We calculate the longitudinal speed of sound of 12 crystals that contain oxygen one by one with WC in SIESTA until one reaches 5.2 km/s within 0.1 km/s.

The table shows the volume per atom of every candidate, taken from earlier calculations.

| candidate | volume per atom (Å³) |
|---|---|
| BaTaO3 (cubic perovskite) | 13.55 |
| SnO (rock salt) | 16.18 |
| RuWO4 (Cmmm) | 10.81 |
| BaNbO3 (cubic perovskite) | 13.64 |
| BaSrHf2O6 (Fm-3m) | 14.08 |
| TiCuO2 (R-3m) | 10.98 |
| Sn2SeO3 (R-3m) | 17.32 |
| SrBiSbO6 (P312) | 15.57 |
| Zn3CdO4 (Amm2) | 13.23 |
| GeO2 (P3_121) | 13.32 |
| BaLi2O2 (I4_1/amd) | 15.76 |
| TaNbAl2O8 (Cm) | 11.86 |

For crystals that contain oxygen, earlier results show that the longitudinal speed of sound mostly falls as the volume per atom rises, with a larger volume per atom giving a lower longitudinal speed of sound. This steers the search.

Our first calculation, for SnO, yields a longitudinal speed of sound of 4.7 km/s. We are below the target and move to a smaller volume per atom: BaLi2O2, at 15.76 Å³, yields 5.2 km/s. This crystal is the one the search looks for, so it ends here.